### Finding the biaxial strain in the (001) plane that gives InWO4 (Cmmm) a chosen mean nearest-neighbour distance

The question is which biaxial strain in the (001) plane brings the mean nearest-neighbour distance of InWO4 (Cmmm) to 1.988 Å, within 0.001 Å. Runs with PBEsol in the unnamed code are used to find it. The calculations are available only at the following settings: 0, +1, +2 and +3 %.

The first run, at +1 %, gives 1.982 Å. The value obtained so far was too low. It is known that stretching a crystal usually moves its atoms apart. The next run therefore used +2 %, on the side this points to. It gave 1.988 Å. This value is within the tolerance. The search ends after two runs.